A search over bismuth-doped crystals for a given change in volume per atom

Which of these 12 bismuth-doped crystals has a change in volume per atom of 5.956 %, within 0.200 %? To find out, I calculate the change in volume per atom for one candidate at a time with PBEsol in VASP 6.6.1. For reference, these are the distances to the site's neighbours of the candidates, known from earlier calculations:

<table>
<tr><th>candidate</th><th>crystal structure</th><th>defect</th><th>mean distance to neighbours (Å)</th></tr>
<tr><td>RuTeSe</td><td>Pmn2_1</td><td>Bi-doped, cell of 24 atoms</td><td>2.697</td></tr>
<tr><td>Al4SbAs3</td><td>Pmm2</td><td>Bi-doped, cell of 32 atoms</td><td>2.676</td></tr>
<tr><td>Sr2ZrTiO6</td><td>I4/m</td><td>Bi-doped, cell of 40 atoms</td><td>2.177</td></tr>
<tr><td>Al2AsP</td><td>R3m</td><td>Bi-doped, cell of 52 atoms</td><td>2.638</td></tr>
<tr><td>Li5TiP3</td><td>C2/c</td><td>Bi-doped, cell of 36 atoms</td><td>2.682</td></tr>
<tr><td>ZrTi2N3</td><td>P-3m1</td><td>Bi-doped, cell of 24 atoms</td><td>2.356</td></tr>
<tr><td>Sr2ZrSnO6</td><td>I4/m</td><td>Bi-doped, cell of 30 atoms</td><td>2.728</td></tr>
<tr><td>Zn3Cd2Te2Se3</td><td>R3m</td><td>Bi-doped, cell of 30 atoms</td><td>2.665</td></tr>
<tr><td>Sn3TeSe2</td><td>P-3m1</td><td>Bi-doped, cell of 24 atoms</td><td>3.088</td></tr>
<tr><td>RbGaSbH</td><td>P3m1</td><td>Bi-doped, cell of 36 atoms</td><td>2.748</td></tr>
<tr><td>Mg2Ti3O8</td><td>P6_3mc</td><td>Bi-doped, cell of 26 atoms</td><td>2.162</td></tr>
<tr><td>SnPb4Te5</td><td>R-3m</td><td>Bi-doped, cell of 30 atoms</td><td>3.169</td></tr>
</table>

In earlier results for bismuth-doped crystals, the ones with a larger distance to the site's neighbours were mostly the ones whose change in volume per atom was smaller, and that guided the order of the search.

1. The first calculation, for Bi-doped SnPb4Te5, gave −0.209 %.
2. That is too low, so the next candidate has a smaller distance to the site's neighbours: Bi-doped Mg2Ti3O8, with 2.162 Å. It gave 6.065 %.

That matches the target of 5.956 % within the tolerance, so this is the crystal I was looking for. It took two runs to find it.